The target is a surface energy of 2.179 J/m², with a tolerance of 0.030 J/m², and the candidates are 10 films that contain arsenic. Their surface energy is calculated individually with PBE in GPAW 26.7.0.

Values of the mean nearest-neighbour distance are available for every candidate from prior calculations. They are given in the table.

\begin{tabular}{lrrr}
\hline
candidate & crystal structure & film & mean nearest-neighbour distance (Å) \\
\hline
AlGa3SbAs3(11-20) & P3m1 & 10.3 Å & 2.496 \\
Pd2PbAs2(100) & P4/nmm & 8.8 Å & 2.626 \\
Ga2InAs3(100) & I-4m2 & 10.4 Å & 2.522 \\
K4BeAsP(11-20) & R3m & 5.7 Å & 2.629 \\
Mo2AsP(010) & Pmc2\_1 & 6.4 Å & 2.394 \\
As2Te3(100) & C2/m & 20.9 Å & 2.741 \\
BaCd2As2(10-11) & P-3m1 & 10.6 Å & 2.834 \\
LaCo2As2(101) & I4/mmm & 3.8 Å & 2.411 \\
AlGeAsSe(110) & P4/mmm & 5.5 Å & 2.566 \\
TiInAs2(11-20) & P3m1 & 6.3 Å & 2.552 \\
\hline
\end{tabular}

Within films that contain arsenic, those with a larger mean nearest-neighbour distance have in earlier results mostly shown a lower surface energy. The next candidate is chosen with this in mind.

Starting with AlGa3SbAs3(11-20), one obtains 0.446 J/m². Too low a result calls for a smaller mean nearest-neighbour distance. The candidate Mo2AsP(010), at 2.394 Å, gives 2.179 J/m². This crystal is therefore the one sought, and the search ends.